The task is to find the pressure at which Zr3Ni3Sb4 (I-43d) has a lattice parameter a of 8.986 Å, within 0.008 Å. I use r2SCAN in the unnamed plane-wave code for the calculations. I can only run the calculations at 0, 2.5, 5 and 7.5 GPa, so the answer must be picked from these settings.

I begin with 0 GPa, which yields 9.093 Å.

The value so far is too high. Since pressure usually shortens the lattice parameters, I know which side to search on, and I try 5 GPa next. It gives 8.985 Å.

This meets the target of 8.986 Å within the tolerance, and the search stops.